A target distance to the site's neighbours of 2.7074 Å, with a tolerance of 0.0030 Å, is set for Pt4SiGe3 (Pm). The required share of Pt replaced by Ag is located by calculations with PBEsol in VASP. The available settings are limited to 0, 6.25, 12.5 and 25 %.

The search is started at 6.25 %, where 2.7409 Å is obtained. The value exceeds the target. Since the direction is not known from a single run, a second run is made at 12.5 %, giving 2.7425 Å. The last step went the wrong way, so 0 %, on the other side, is run next. It gives 2.7072 Å. This is within the tolerance, and the search ends after three runs. An interpolation between the runs gives about 0.04 % for exactly 2.7074 Å.